The density of Mg3Sb2 (P-3m1) depends on the pressure. We look for the setting that gives 4.202 g/cm³, within 0.020 g/cm³. Each run uses PBE+D4 in CP2K. The runs exist for 0, 2, 3 and 4 GPa, and for no other settings.

The search starts at 2 GPa, with a result of 4.160 g/cm³. Our current result is too low. Because pressure raises the density, we choose 4 GPa next. That run gives 4.314 g/cm³. Fit a straight line to the last two points. It predicts the target at about 2.5 GPa. At 3 GPa, the nearest setting, we obtain 4.240 g/cm³. The target of 4.202 g/cm³ sits between the results of 2 GPa and 3 GPa, two adjacent settings. Neither is close enough. So the search stops here. The nearer one is 3 GPa, which gives 4.240 g/cm³. A straight line between them meets the target at about 2.5 GPa.